**Al2CO (P-6m2): the thickness of a film with (11-20) faces that gives a chosen electron affinity**

The question here is the thickness of a film with (11-20) faces at which the electron affinity of Al2CO (P-6m2) comes to 3.4 eV, within 0.1 eV. It is answered by calculations with PBEsol in GPAW 26.7.0. Calculations can be done at 3.5, 5.2, 6.9 and 8.6 Å and at no other setting.

At 6.9 Å, the first run gives 3.0 eV. The result falls short of the target, and a single run gives no direction. A second run at 5.2 Å yields 3.1 eV. The last step went the right way but not far enough, so the next run is at 3.5 Å, further on. It gives 3.4 eV. With this value the target of 3.4 eV is met, and no further run is needed.